To find at which biaxial strain in the (11-20) plane the density of In2AsN (R3m) comes to 6.268 g/cm³, within 0.020 g/cm³, we ran calculations with PET-MAD-S 1.6 in UPET. The available settings are limited to -3, -1.5, 0, +1.5 and +3 %, and no runs are possible between or beyond them.

Starting at -3 %, the calculation gives 6.378 g/cm³. So far the result is too high. It is known that stretching a crystal usually lowers its density, and this points to 0 % as the next setting. That run gives 6.167 g/cm³. A straight line through the last two runs reaches the target at about -1.4 %. The nearest available setting is -1.5 %, which gives 6.271 g/cm³. With this result inside the tolerance, the search for 6.268 g/cm³ is complete after three runs.

For reference, all runs are collected in the following table in the order they were made.

```
strain (%)  density (g/cm³)
-3                    6.378
0                     6.167
-1.5                  6.271
```